## Finding a match in density among crystals of three elements

The question is which of 8 crystals of three elements has a density of 3.04 g/cm³, within 0.20 g/cm³. I calculated the density with r2SCAN in VASP 6.6.1, one candidate at a time.

These are the candidates, along with their mean atomic mass, which is already known:

| candidate | mean atomic mass (u) |
|---|---|
| HfP2S6 (Fdd2) | 48.09 |
| La2SbO2 (I4/mmm) | 86.32 |
| CsIO3 (R3m) | 61.56 |
| Ta5VN3 (Cm) | 110.86 |
| Al6Cu2Ir (P2/m) | 53.47 |
| NaCuI2 (R-3m) | 85.08 |
| CoNi2Cu2 (R3m) | 60.68 |
| Cd2TeSe (R-3m) | 107.85 |

Looking at earlier results for crystals of three elements, those with a higher mean atomic mass tend to have a higher density. I used that to pick candidates. The first calculation is for Al6Cu2Ir. It gives 5.43 g/cm³. That's above the target. Next is HfP2S6, whose mean atomic mass is lower at 48.09 u, and it gives 2.91 g/cm³. HfP2S6 comes out at 2.91 g/cm³, which is close enough to 3.04 g/cm³. The search took two runs.